Among 15 crystals that contain silicon, we are looking for a minimum direct gap of 1.399 eV, within 0.200 eV, calculating one candidate after another with PBEsol in VASP 6.6.1.

The table gives the known mean atomic mass of each candidate.

```
candidate         structure  mean atomic mass (u)
Si5PbN8                 I-4                  32.8
Y2SiSnO7                 Cm                  39.7
TiSi3Sn2O12              P2                  31.2
Sc2Ga2SiO8             C2/m                  29.6
NaAlSi         half-Heusler                  26.0
ZrHfSi2Se8             C222                  79.8
YAlSi2O7                 C2                  25.8
TiSi2SnO8              Immm                  29.2
HfSiO4               I4_1md                  45.1
Mg3Si2Ge2SnN8            P1                  31.6
SiGePb2O8                Pm                  53.6
MgSiO3                  R-3                  20.1
Li2Si2O5             I4_1/a                  16.7
TiSi2C3              Cmc2_1                  23.3
Cd4SiGeO8               I-4                  48.5
```

We lean on earlier results for crystals that contain silicon, in which a higher mean atomic mass mostly goes together with a smaller minimum direct gap.

Starting with HfSiO4, we get a minimum direct gap of 3.260 eV. That is too high, so we moved to a crystal with a higher mean atomic mass: SiGePb2O8, at 53.6 u. It gives 0.311 eV. From the last two points, a straight line suggests a mean atomic mass of about 50.5 u. We picked Cd4SiGeO8, the closest remaining candidate at 48.5 u, and got 1.350 eV. With that, we have found the crystal we wanted, and no further candidates need checking.